At which pressure does the band gap of AlGa2P2N (Imm2) reach 1.272 eV, within 0.010 eV? We answer this with HSE06@PBE calculations in GPAW. Structures were relaxed beforehand with PBE. Calculations are available only at 0, 5, 10 and 20 GPa.

Starting at 0 GPa gives 1.094 eV. Since the first run used an end setting and fell short, the remaining candidates lie on one side only. The next run, at 10 GPa, gives 1.276 eV. This meets the target of 1.272 eV within tolerance, ending the search after two runs. Interpolated, the setting for exactly 1.272 eV is about 9.78 GPa.